This search looks among 10 crystals that contain mercury for one whose Debye temperature is 93 K within 3 K, calculating candidates one by one with Stillinger-Weber in LAMMPS 22 Jul 2025.

For each candidate, the volume per atom has already been calculated, and these values are collected in the following table.

<table>
<tr><th>candidate</th><th>structure</th><th>volume per atom (Å³)</th></tr>
<tr><td>Zn2Hg2Se3S</td><td>Pm</td><td>24.618</td></tr>
<tr><td>ZnHgSe2</td><td>P6_3mc</td><td>25.274</td></tr>
<tr><td>ZnHg5SeS5</td><td>P2</td><td>24.659</td></tr>
<tr><td>HgTe</td><td>P6_422</td><td>31.337</td></tr>
<tr><td>Zn3Hg3Se2S4</td><td>P3m1</td><td>23.392</td></tr>
<tr><td>ZnCd2HgSe2S2</td><td>R3m</td><td>25.088</td></tr>
<tr><td>CdHg3Te2S2</td><td>Cmm2</td><td>29.077</td></tr>
<tr><td>ZnCd2Hg2Se5</td><td>Imm2</td><td>26.796</td></tr>
<tr><td>Cd3HgSe3S</td><td>R3m</td><td>27.048</td></tr>
<tr><td>Cd2Hg2Se3S</td><td>Pm</td><td>27.160</td></tr>
</table>

Among crystals that contain mercury, a larger volume per atom has mostly gone with a lower Debye temperature in earlier results, which helped direct the search.

For the first candidate, CdHg3Te2S2, the calculation gives 172 K. The value exceeds the target, so the next candidate has a larger volume per atom. This is HgTe, with 31.337 Å³, and it gives 94 K. This crystal therefore meets the target of 93 K, which completes the search after two runs.